Among 9 crystals of four elements, we looked for one with a band gap of 2.6 eV, within 0.1 eV. The band gap was calculated with PBE in ABINIT, candidate by candidate.

We started from earlier results. The table gives the formation energy for each candidate.

| candidate | formation energy (eV/atom) |
|---|---|
| AlGaInSb3 (P3m1) | -0.133 |
| CsAlSO (Imma) | -1.857 |
| Sc3CuSe2S3 (P-62m) | -1.209 |
| Ge4SnTe3Se2 (I4mm) | -0.135 |
| TiAl12WMo2 (P-1) | -0.291 |
| Sr2ZrTiO6 (Pmm2) | -3.174 |
| Na2ZrMoO6 (R3) | -2.360 |
| K6CrIrF12 (R-3m) | -2.515 |
| GeBi2Te2Se2 (I-4m2) | -0.124 |

We relied on a trend seen in crystals of four elements. Where the formation energy was higher, the band gap was mostly smaller. The next candidate was picked on that basis.

We started with TiAl12WMo2. It gave 0.0 eV.

Below the target. A crystal with a lower formation energy was needed. We took K6CrIrF12 (-2.515 eV/atom), which gave 2.3 eV.

The result was below the target. We chose Sr2ZrTiO6, whose formation energy was lower at -3.174 eV/atom. It gave 2.5 eV.

This was the one. It met the target of 2.6 eV, and the search ended after three runs.